The task is to find which of 11 crystals of three elements has a density of 3.496 g/cm³, within 0.090 g/cm³. The density is calculated for one candidate at a time with LDA in CP2K. As a guide, the mean atomic mass of each candidate is tabulated below.

| candidate | mean atomic mass (u) |
|---|---|
| CdGeAs2 (Aem2) | 83.72 |
| MgSb2O6 (C2/m) | 40.42 |
| ScSbO4 (I4_1/amd) | 38.45 |
| Ga5AsP4 (Imm2) | 54.74 |
| MoSnSe4 (P-6m2) | 88.42 |
| Sn2SeS (P4/mmm) | 87.11 |
| LaAgO2 (P6_3/mmc) | 69.69 |
| ZnGeO3 (R3c) | 37.20 |
| InAlSb2 (P-4m2) | 96.33 |
| ScBN2 (P-62m) | 20.95 |
| MgHg3Te4 (P-43m) | 142.06 |

The choice is guided by a trend seen in earlier results for crystals of three elements: where the mean atomic mass is higher, the density is mostly higher as well. Starting with CdGeAs2, the result was 5.672 g/cm³. The value lies above the target. The next calculation was for ScBN2, which has a lower mean atomic mass (20.95 u), and the result was 3.436 g/cm³. The result matches the target of 3.496 g/cm³, so this is the crystal that was looked for. The search took two runs.